To find an elastic constant C44 of 54 GPa within 4 GPa among 12 crystals that contain nitrogen, we calculated the candidates one at a time with PBEsol in GPAW.

The table below lists the formation energy of each candidate, as found in earlier calculations.

```
candidate         formation energy (eV/atom)
Al3As2N (I-4m2)                        −0.48
ZrHf3N4 (P-6m2)                        −1.88
Al5InN6 (P4/mmm)                       −0.97
YInN2 (P4/mmm)                         −0.82
AlBAsN (R3m)                           −0.59
Ca2PbN2 (I4/mmm)                       −0.48
ZnSiN2 (R3m)                           −0.58
Zr2HfN3 (I4/mmm)                       −1.94
Al2PN (P3m1)                           −0.68
Zr3HfN4 (P4/mmm)                       −1.95
Al2PN (R3m)                            −0.67
HfGeN2 (P4/mmm)                        −0.65
```

Earlier results for crystals that contain nitrogen show that those with a higher formation energy mostly have a lower elastic constant C44. This helps decide which candidate to try next.

1. Starting with Zr3HfN4, we get 128 GPa.
2. That is too high, so next comes a crystal with a higher formation energy: Al5InN6, at −0.97 eV/atom. It gives 231 GPa.
3. Against the rule of thumb, Al5InN6 moved the result away from the target. The formation energy clearly isn't the whole story, so the search goes on. Since that is too high, we pick Al3As2N, whose formation energy is higher at −0.48 eV/atom. Its result is 53 GPa.

This is the crystal the search was after, found after three runs.